## Searching crystals that contain carbon for a wanted shear modulus

Suppose we need a shear modulus of 73.22 GPa, within 8.00 GPa, and have 13 crystals that contain carbon to choose from. Using MACE-MPA-0 in MACE, we calculate the shear modulus of one candidate after another.

The table below lists the formation energy of every candidate, taken from earlier calculations.

| candidate | formation energy (eV/atom) |
|---|---|
| ZrHf4C4O (R3m) | −1.38 |
| EuZn2SeC (P3m1) | −0.23 |
| Nb3CN2 (Amm2) | −0.66 |
| Ta6MnCoC8 (C2/m) | −0.27 |
| NbSiCN (P4/mmm) | −0.04 |
| HfTaNb2C4 (Cmmm) | −0.73 |
| TiNbC2 (P-3m1) | −0.32 |
| Si14GeC (P-42m) | 0.10 |
| Hf2Ta3V2C7 (R3m) | −0.68 |
| GeSe4C (Cc) | 0.27 |
| ZnCr6GeC2 (P4/mmm) | 0.03 |
| Ge3SnPb3C (Amm2) | 0.53 |
| Hf2Ta3MoC6 (Cm) | −0.69 |

In earlier results for crystals that contain carbon, the shear modulus mostly falls as the formation energy rises, so a higher formation energy points to a lower shear modulus. This guides our choice. First comes HfTaNb2C4: 204.48 GPa. This lies above the target. A crystal with a higher formation energy comes next, namely Si14GeC (0.10 eV/atom), and the result is 43.22 GPa. A linear estimate from the last two results points to a formation energy near −0.05 eV/atom. The closest remaining candidate is NbSiCN, at −0.04 eV/atom, which gives 78.35 GPa. This is the crystal we were looking for.